Search among crystals that contain cadmium for a given minimum direct gap

A crystal with a minimum direct gap of 1.94 eV (tolerance 0.05 eV) is sought among 12 crystals that contain cadmium. Each candidate is calculated in turn, using HSEsol in VASP 6.6.1. Geometries: relaxed earlier with PBE.

Already available for all candidates is the mean atomic mass:

| candidate | mean atomic mass (u) |
|---|---|
| BeCdTeSe (P3m1) | 82 |
| CdPbTeSe (P3m1) | 132 |
| ZnCd4TeSe4 (R3m) | 96 |
| CdTe (zinc blende) | 120 |
| CdO (rock salt) | 64 |
| ZnCd2S3 (I-4m2) | 64 |
| Zn4CdSe5 (I-4m2) | 77 |
| TiCdSbN (P3m1) | 74 |
| HfCdSbN (P3m1) | 107 |
| CdTiO3 (R-3) | 42 |
| ZnCdTeSe (P3m1) | 96 |
| CdS (wurtzite) | 72 |

Previous results show that, for crystals that contain cadmium, the mean atomic masses and minimum direct gaps mostly move in opposite directions: a higher mean atomic mass goes with a smaller minimum direct gap. The choice was made accordingly.

ZnCd4TeSe4 is calculated first: 0.63 eV.

This is too low, so a crystal with a lower mean atomic mass is taken next: CdO, with 64 u. It gives 1.92 eV.

This matches the target within the tolerance, and the search ends with this crystal.